The aim is to find, among 8 crystals that contain indium, a crystal whose minimum direct gap comes to 2.96 eV within 0.20 eV. The minimum direct gap of one candidate at a time is calculated with evGW0@PBEsol in VASP. The calculations start from crystal structures that had previously been relaxed with HSE06.

The following table lists the candidates together with their mean atomic masses, which were available beforehand.

```
candidate,structure,mean atomic mass (u)
In2CdSiO6,R-3,47
Na2InH4IO4,P4/nmm,30
Na2InH4ClO4,P4/nmm,22
Na2InH4BrO4,P4/nmm,26
Na2InH4O4F,P4/nmm,21
AlInAs2,P3m1,73
InAgO2,P6_3/mmc,64
LaInAu2O4,C2/m,89
```

In earlier results for crystals that contain indium, a smaller minimum direct gap mostly appears together with a higher mean atomic mass, and the search used this relation to decide which candidates to calculate.

The first candidate is Na2InH4O4F, which gives 6.60 eV.

Being above the target, this calls for a higher mean atomic mass. The next candidate is therefore InAgO2, whose mean atomic mass of 64 u leads to 2.38 eV.

That result is too low, so the next candidate is a crystal with a lower mean atomic mass: In2CdSiO6, whose mean atomic mass is 47 u. It gives 2.85 eV.

That result matches the target of 2.96 eV, so this crystal is the one that was sought.